### Determination of the share of Se replaced by Te at which GeSe (single layer) attains a specified ionisation energy

This record addresses the following question: at which share of Se replaced by Te does the ionisation energy of GeSe (single layer) reach 4.65 eV, within 0.02 eV? The answer is determined by calculations with PW91 in GPAW. Before the present calculations, each structure was relaxed with PBE. Calculations are available only at the following settings: 0, 25, 50, 75 and 100 %.

The first run, at 25 %, gives 4.47 eV.

The result lies below the target. To establish the direction, a second calculation is performed at 0 %, which yields 4.65 eV.

This is within the tolerance, and the search ends here.